# Tuning the density of HgO (rock salt) by pressure

Here the pressure is varied until the calculated density of HgO (rock salt) lies within 0.06 g/cm³ of 13.34 g/cm³. All runs use PBEsol in VASP 6.6.1. No runs can be made between the listed settings, which are 0, 4, 8, 12 and 16 GPa.

The initial run is made at 0 GPa and returns 12.63 g/cm³. The value obtained so far is too low. Because pressure raises the density, the search moves to 4 GPa, which gives 12.98 g/cm³. Drawing a straight line through the two most recent results puts the target near 8.1 GPa, so the next run uses the closest available setting, 8 GPa, and obtains 13.30 g/cm³. At 8 GPa, the value of 13.30 g/cm³ satisfies the target, so the search stops here after three runs.

The table below lists every run described above, in the order in which it was made.

```
pressure (GPa),density (g/cm³)
0,12.63
4,12.98
8,13.30
```